Using VASP 6.6.1 with r2SCAN, runs at several settings were made to find the pressure at which the volume per atom of Co4NiGe (P-6m2) is 11.14 Å³, within 0.02 Å³. Only the settings 0, 2.5, 5 and 7.5 GPa were available for the runs.

At 7.5 GPa, the first calculation gives 10.89 Å³.

Physics gives a clear hint here: pressure lowers the volume per atom. With the value too low, the next setting to try was 2.5 GPa, and it produced 11.15 Å³.

This is close enough to the target of 11.14 Å³, so the search ended after two runs.